I looked for the biaxial strain in the (0001) plane that brings the density of Au3PdSn (P3m1) to 14.353 g/cm³, within 0.009 g/cm³, using PET-OMAD-S in UPET 0.3.1. Runs are limited to -2.25, -1.5, -0.75 and 0 %, and no other settings are available.

The first setting tried is 0 %, which gives 14.172 g/cm³. The value so far is too low. Since stretching a crystal usually lowers its density, the next setting to try is -0.75 %, which gave 14.258 g/cm³. A straight line through the last two runs hits the target at about -1.58 %. The nearest setting available is -1.5 %, which gives 14.327 g/cm³. The value moved towards the target without reaching it, so -2.25 %, further along, is next. It comes out at 14.357 g/cm³. This one is inside the tolerance, which ends the search. For exactly 14.353 g/cm³, interpolation between runs gives a setting of about -2.150 %.